Looking through films with (11-20) faces for a suitable ionisation energy

There are 11 films with (11-20) faces to choose from, and the one wanted has an ionisation energy of 6.861 eV, to within 0.060 eV. Its ionisation energy is found by calculations with LAK in VASP, done for one candidate after another. A separate method, r2SCAN, was used to relax the crystal structures before these calculations were made. Earlier calculations give the band gap for every candidate, as shown in the following table.

```json
[
  {"candidate": "HgCdTe2(11-20)", "crystal structure": "P3m1", "film": "9.2 Å", "band gap (eV)": 1.45},
  {"candidate": "GeTe(11-20)", "crystal structure": "R3m", "film": "6.3 Å", "band gap (eV)": 0.78},
  {"candidate": "SrGaSiH(11-20)", "crystal structure": "P3m1", "film": "8.3 Å", "band gap (eV)": 0.78},
  {"candidate": "ZnHgSeS(11-20)", "crystal structure": "P3m1", "film": "8.1 Å", "band gap (eV)": 1.91},
  {"candidate": "Cs3BrCl2(11-20)", "crystal structure": "P-3m1", "film": "9.9 Å", "band gap (eV)": 4.43},
  {"candidate": "CaCd2P2(11-20)", "crystal structure": "P-3m1", "film": "8.5 Å", "band gap (eV)": 1.24},
  {"candidate": "AlIn2Sb3(11-20)", "crystal structure": "P3m1", "film": "9.1 Å", "band gap (eV)": 1.12},
  {"candidate": "KClO3(11-20)", "crystal structure": "R3m", "film": "11.4 Å", "band gap (eV)": 5.95},
  {"candidate": "Al5As3P2(11-20)", "crystal structure": "R3m", "film": "7.9 Å", "band gap (eV)": 1.85},
  {"candidate": "ZnHgTeSe(11-20)", "crystal structure": "P3m1", "film": "8.6 Å", "band gap (eV)": 1.50},
  {"candidate": "Al2GaIn2P5(11-20)", "crystal structure": "R3m", "film": "6.0 Å", "band gap (eV)": 1.08}
]
```

Among films with (11-20) faces, a larger band gap has mostly been found together with a higher ionisation energy in earlier results, so this helped decide which candidate to try next. The first candidate is ZnHgSeS(11-20), and its ionisation energy comes out as 6.161 eV. This is too low, so the next candidate has a larger band gap: Cs3BrCl2(11-20), with 4.43 eV. It gives 5.578 eV. The result for Cs3BrCl2(11-20) moved away from the target, against the rule of thumb, so the band gap is not all that counts. The search goes on from here. Since the result is below the target, a crystal with a larger band gap is chosen next. This is KClO3(11-20), whose band gap is 5.95 eV, and it gives 6.855 eV. This result is close enough to the target of 6.861 eV, so the search ends with this crystal after three runs.